# Effect of biaxial strain in the (110) plane on the density of MgF2 (rutile)

At which biaxial strain in the (110) plane does the density of MgF2 (rutile) reach 3.079 g/cm³, within 0.007 g/cm³? Calculations with r2SCAN in the unnamed code answer this. The data set covers 0, +1, +2 and +3 % and no other settings.

The first run, at 0 %, gives 3.179 g/cm³.

The value so far is too high. Since stretching a crystal usually lowers its density, the next run uses +2 %. It gives 3.079 g/cm³.

The result is within the tolerance, so no further run is needed.